## Finding the biaxial strain in the (100) plane that gives GaPb2SbO6 (P4/mmm) a wanted volume per atom

The aim is to find the biaxial strain in the (100) plane at which GaPb2SbO6 (P4/mmm) has a volume per atom of 13.19 Å³, to within 0.03 Å³. Runs are made with PBE in VASP. The available settings are -2, -1, 0, +1 and +2 %. Runs at other values are not possible.

The first run, at 0 %, gives 13.03 Å³. So far the result is too low. From physics we know that stretching a crystal usually gives it more volume. Following that, the next run is at +2 %, which gives 13.38 Å³.

Drawing a straight line through the last two points puts the target near +0.9 %. We run at +1 %, the closest setting, and get 13.21 Å³. The result falls within the tolerance. No further runs are needed.